# Which of the crystals of space group Cmmm has the wanted maximum atomic spin moment

We want a crystal with a maximum atomic spin moment of 0.93 μB, to within 0.04 μB, from a list of 8 crystals of space group Cmmm. The calculations, with BLYP in SIESTA, go one candidate at a time. The atomic positions and cell shapes come from an earlier relaxation with PBE, a different method from the one used for the values themselves. The starting point is the density of states near the Fermi level of each candidate, which earlier calculations have already supplied:

| candidate | DOS within 0.2 eV of the Fermi level (states/eV per atom) |
|---|---|
| TiVO4 | 0.5 |
| NbRuO4 | 0.6 |
| CrCuF4 | 0.3 |
| Ni3Cu | 1.3 |
| TaVO4 | 0.5 |
| VWO4 | 0.4 |
| Ni5Pt | 1.6 |
| HfVO4 | 0.5 |

The choice of candidates is guided by what earlier results show for crystals of space group Cmmm: a higher density of states near the Fermi level usually comes with a smaller maximum atomic spin moment.

Starting with Ni3Cu, we find a maximum atomic spin moment of 0.58 μB. This is too low, so the next candidate should have a lower density of states near the Fermi level: TiVO4, with 0.5 states/eV per atom. It gives 0.95 μB. With this, the target of 0.93 μB is met within the tolerance, and the search among the crystals is over.